The search covers 16 crystals that contain zinc, with the aim of finding a minimum direct gap of 3.558 eV (tolerance 0.200 eV). Candidates were calculated one after another with HSE06@PBE in GPAW 26.7.0. All crystal structures were relaxed beforehand with PBE+D3(BJ). For all candidates, the mean atomic mass is already known and is given in the following table.

\begin{tabular}{lrr}
\hline
candidate & structure & mean atomic mass (u) \\
\hline
ZrZnI6 & R3 & 114.8 \\
ZnPbTeSe & R3m & 119.8 \\
ZnSnO2 & Pmm2 & 54.0 \\
ZnSnO3 & C2/m & 46.4 \\
ZnSn3O4 & Pmm2 & 60.7 \\
Zn2CdSn3O6 & P4mm & 57.9 \\
ZnPbTe2 & P-6m2 & 131.9 \\
ZnCl2 & P4\_2/nmc & 45.4 \\
ZnGa2S4 & I-4 & 47.6 \\
ZnCdSn2O4 & P4mm & 59.9 \\
ZnO & P6\_3/mmc & 40.7 \\
ZnPS3 & C2/m & 38.5 \\
ZnSnO2 & P2\_1/m & 54.0 \\
Zn2AsBr & P2 & 71.4 \\
ZnWO4 & C2/c & 52.2 \\
ZnCdBr4 & C2/m & 82.9 \\
\hline
\end{tabular}

Within crystals that contain zinc, earlier results link a higher mean atomic mass to a smaller minimum direct gap in most cases. The candidates were chosen on this basis. First, ZnCdSn2O4 was calculated. The result is 1.812 eV. Too low. Moving to a lower mean atomic mass, the next candidate is ZnPS3 (38.5 u), which yields 3.515 eV. This crystal is the one sought, and the search ends after two runs.